Task: find the biaxial strain in the (100) plane at which Ca5Ga2As6 (Pbam) has a density of 4.459 g/cm³ (tolerance 0.020 g/cm³). Method: PBEsol, in GPAW. The admissible settings are -2.4, -1.2, 0, +1.2 and +2.4 %, and no others.

First run, at 0 %: 4.307 g/cm³. It is known that stretching a crystal usually lowers its density. With the value too low, the search moves to -2.4 %, which gives 4.466 g/cm³. The result lies within the tolerance around the target 4.459 g/cm³. The search stops after two runs. For exactly 4.459 g/cm³, interpolation between runs points to about -2.29 %.